We looked for a crystal among 13 crystals of space group Pm whose band gap is 4.407 eV, within 0.070 eV, calculating one candidate at a time using SCAN in VASP. Be aware that the structures were not relaxed with the same method. The relaxation was done earlier with PBE.

Below are the candidates with their mean atomic mass, a property known in advance.

| candidate | mean atomic mass (u) |
|---|---|
| ZrHfTi2S8 | 52 |
| Si7SnC8 | 26 |
| Nb2InCoS2 | 71 |
| BeCd2HgTe4 | 118 |
| Hf3Ti5Si8 | 62 |
| Pt2Ru2Si3Ge | 94 |
| Al2In4AsP5 | 62 |
| Nb2AlCoS2 | 56 |
| BeCd2HgSe4 | 94 |
| Si5GeN8 | 23 |
| Ta3SbO10 | 59 |
| NiPdSiGe | 66 |
| BeCd2HgS4 | 70 |

For crystals of space group Pm, previous calculations suggest a simple rule: where the mean atomic mass is higher, the band gap is mostly smaller. The next candidate is picked accordingly.

The search begins with NiPdSiGe, which gives 0.000 eV.

Below the target, so the search turns to a lower mean atomic mass. For Si7SnC8, with a mean atomic mass of 26 u, the result is 1.806 eV.

The value falls short, which points to a crystal with a lower mean atomic mass. Next is Si5GeN8 (23 u), giving 4.361 eV.

That settles it. This crystal is the one looked for, after three runs in total.